The question here is at which strain along [1-100] under uniaxial stress the lattice thermal conductivity at 300 K of AlN (wurtzite) reaches 286.9 W/(m K), within 3.0 W/(m K). Calculations with PET-MAD-S 1.6 in UPET are used to answer it. Within this work, runs are possible at -3, -1.5, 0, +1.5 and +3 % and at no other settings.

At +3 %, the first run yields 247.3 W/(m K). Because the opening run already used the outermost setting and came out too low, the search could move in one direction only. The next run used +1.5 %, with the result 261.6 W/(m K).

According to a linear estimate from the last two runs, the target lies near −1.2 %. The closest available setting, −1.5 %, gives 287.4 W/(m K). The tolerance is satisfied at this point, which concludes the search.